Using GPAW at the GLLB-SC level, we search for the biaxial strain in the (0001) plane at which the minimum direct gap of MoSe2 (P6_3/mmc) equals 1.42 eV within 0.03 eV. The geometries used here were obtained from an earlier relaxation with PBE+D3(BJ). The available runs are restricted to settings of -1.5, 0, +1.5 and +3 %.

At 0 %, the first result is 1.78 eV.

This value is too high, and since a single run does not indicate the direction of change, a second run is made at −1.5 %. It gives 1.97 eV.

From a linear estimate through the last two points, the target is expected near +2.8 %. We therefore run at +3 %, the closest available setting, and obtain 1.43 eV.

The result agrees with the target of 1.42 eV within the tolerance, which concludes the search.